**Searching crystals of space group C2/m for a chosen bulk modulus**

Among 11 crystals of space group C2/m, we search for one whose bulk modulus equals 95.1 GPa to within 7.0 GPa. Each candidate is calculated in turn with PET-MAD-S 1.6 in UPET. The mean nearest-neighbour distance of every candidate is already known from earlier calculations and is collected below.

<table>
<tr><th>candidate</th><th>mean nearest-neighbour distance (Å)</th></tr>
<tr><td>Zr2TiN3</td><td>2.21</td></tr>
<tr><td>Cs2LaYZn2Te6</td><td>2.95</td></tr>
<tr><td>NbWSi2Ge2</td><td>2.66</td></tr>
<tr><td>HfW3N4</td><td>2.18</td></tr>
<tr><td>Rb2CaHfSe4</td><td>2.90</td></tr>
<tr><td>ZrHf5C6</td><td>2.32</td></tr>
<tr><td>La5PN4</td><td>2.60</td></tr>
<tr><td>Mg5Al2</td><td>2.86</td></tr>
<tr><td>TiTa3C2</td><td>2.17</td></tr>
<tr><td>Zr2PtSnS8</td><td>2.48</td></tr>
<tr><td>Pb3SeS2</td><td>2.99</td></tr>
</table>

For crystals of space group C2/m, earlier results indicate that the bulk modulus is mostly lower where the mean nearest-neighbour distance is larger. This relation helps in choosing which candidate to try.

1. The search starts with Zr2TiN3, whose bulk modulus is found to be 218.3 GPa.
2. This is too high, so a crystal with a larger mean nearest-neighbour distance is chosen next: La5PN4, with a mean nearest-neighbour distance of 2.60 Å. It gives 95.5 GPa.

This meets the target: La5PN4 has a value of 95.5 GPa, and the search is complete after two runs.